# Finding a given ionisation energy among films that contain antimony

Which of 9 films that contain antimony has an ionisation energy of 5.4 eV within 0.1 eV? Candidates calculated in turn with revPBE using GPAW 26.7.0. Relaxation was done separately, with PBEsol. Earlier calculations give the following band gap for the candidates.

```
candidate	crystal structure	film	band gap (eV)
AlGaSbP(11-20)	R3m	4.1 Å	1.706
Al2SbP(11-20)	P3m1	8.2 Å	1.289
Ga2SbAs(11-20)	R3m	8.3 Å	0.888
Ga2InSbP2(11-20)	P3m1	6.1 Å	0.263
In3SbP2(11-20)	P3m1	6.5 Å	0.533
Al6SbAs5(10-10)	P31m	18.3 Å	1.333
Al3SbAsP(010)	Cm	4.1 Å	1.874
In3Sb2As(11-20)	P3m1	9.0 Å	0.883
Na3Sb(0001)	P6_3/mmc	14.2 Å	0.645
```

Among films that contain antimony, those with a larger band gap have mostly had a higher ionisation energy in earlier results, so the search uses band gap as a guide.

Run 1, Ga2SbAs(11-20): ionisation energy 4.5 eV. To bring the result up, Al6SbAs5(10-10) is calculated next, with a larger band gap of 1.333 eV. It gives 5.1 eV. From the last two results, linearly, target at band gap ≈ 1.556 eV. AlGaSbP(11-20) comes closest with 1.706 eV and gives 5.3 eV. This crystal fits. No further candidates checked.